Searching among films with (100) faces that contain phosphorus for a set value of electron affinity

Among 12 films with (100) faces that contain phosphorus, which one has an electron affinity of 4.034 eV? The tolerance is 0.030 eV. Candidates are calculated one after another with LDA in GPAW. Before these calculations, all structures had been relaxed with PBE.

The table below gives the band gap of each candidate, taken from earlier calculations.

```
candidate          crystal structure                    film  band gap (eV)
GaIn2AsP2(100)                  Imm2                   4.2 Å           1.77
AlGa4P5(100)                    Imm2                   7.8 Å           1.30
LiP5(100)                     Pna2_1                  15.7 Å           0.68
Ga4In2AsP4N(100)                   –   8 Å, N at the surface           0.92
GaInP2(100)                   Pmn2_1                   8.1 Å           1.63
Al5P4N(100)                     Imm2                   7.5 Å           1.42
Al2GaP3(100)                   I-4m2                   5.8 Å           0.43
Ga2InAsP2(100)                     –  8 Å, As at the surface           1.21
Ga2SbP(100)                   Pmn2_1                   8.3 Å           1.24
Ga4In2SbAsP4(100)                  –  8 Å, Sb at the surface           1.11
Al2GaAs2P(100)                  Imm2                   8.0 Å           1.20
Al2Ga3As3P2(100)                Imm2                   4.0 Å           1.88
```

For films with (100) faces that contain phosphorus, earlier results link the band gap and the electron affinity. Where the band gap is larger, the electron affinity is mostly smaller. This guides the selection.

The search begins with Ga2SbP(100), which gives an electron affinity of 3.962 eV.

This is too low. A crystal with a smaller band gap is next: Al2GaAs2P(100), with 1.20 eV. It gives 4.262 eV.

Too high, so we move to a larger band gap. The candidate is Ga2InAsP2(100), at 1.21 eV. The calculation yields 4.060 eV.

The tolerance is met by this crystal. The search took three runs in total.